To identify which of 12 crystals that contain ruthenium reaches a density of states near the Fermi level of 0.363 states/eV per atom within 0.020 states/eV per atom, the density of states near the Fermi level is calculated candidate by candidate with HSE06 as implemented in the unnamed plane-wave code. The crystal structures had previously been relaxed with r2SCAN.

Known values of the mean atomic mass for the candidates are collected in the following table.

```
candidate    structure  mean atomic mass (u)
IrRu              R-3m                   147
RhRu            P4/nmm                   102
Sc3AuRu2        P4/mmm                    89
ScRuGe           P-62m                    73
Ru3MoSi2        P4/mmm                    76
TaCuRu2        Heusler                   112
Nb8Ru           I4/mmm                    94
Sc3Al3Ga2Ru      P-62m                    51
RuSn2           I4/mcm                   113
Al3CoNiRu         P3m1                    50
Al3RhRu2          Cmmm                    64
NbPtRu2         P4/mmm                   123
```

Earlier results for crystals that contain ruthenium show that those with a higher mean atomic mass mostly have a higher density of states near the Fermi level. This trend was used to guide the choice of candidates.

A value of 0.721 states/eV per atom is found for the first candidate, IrRu. The value is too high, and TaCuRu2, having a lower mean atomic mass of 112 u, is therefore examined. It gives 1.045 states/eV per atom. The rule of thumb is not borne out by TaCuRu2, whose result lies further from the target. Factors other than the mean atomic mass are evidently involved, and further candidates are calculated. To lower the result, a crystal with a lower mean atomic mass is selected: Al3CoNiRu (50 u). Its calculation yields 0.320 states/eV per atom. A linear estimate from the two most recent results suggests a mean atomic mass of roughly 54 u. The closest candidate left is Sc3Al3Ga2Ru, at 51 u, which yields 0.371 states/eV per atom. The candidate meeting the target is Sc3Al3Ga2Ru, with 0.371 states/eV per atom.